The aim of this part of the work was to locate the biaxial strain in the (001) plane for which the strain normal to the plane of MgHgS2 (P-4m2) equals -3.28 % within a tolerance of 0.30 %. The calculations were carried out with LDA in Quantum ESPRESSO. Since runs are possible only at -2, -1, +1 and +2 %, the answer is restricted to these values.

Starting at +1 %, we obtain -1.64 %. It is known that a crystal that is stretched in a plane usually gets thinner across it. As the current result was too high, this pointed to +2 % as the next setting, and the run there gave -3.31 %. This value lies within the tolerance, so the search was complete after two runs.